For K2NaCl3 (I4/mmm), the biaxial strain in the (001) plane is varied until the effective hole mass comes to 1.94 mₑ within 0.01 mₑ. Method: r2SCAN, program: VASP 6.6.1. Prior to these calculations, all structures had been relaxed with PBE. No settings other than -3, -2, -1 and 0 % can be run.

The search begins at 0 %, which gives 2.00 mₑ. -2 % was chosen next, because the first run, made at one end of the range, had given a value that was too high and left settings on only one side. It gave 1.88 mₑ. By a straight line through the two latest results, the target lies at about -1.0 %. The run at -1 %, nearest to it, gives 1.94 mₑ. This meets the target of 1.94 mₑ within the tolerance. No further runs were made.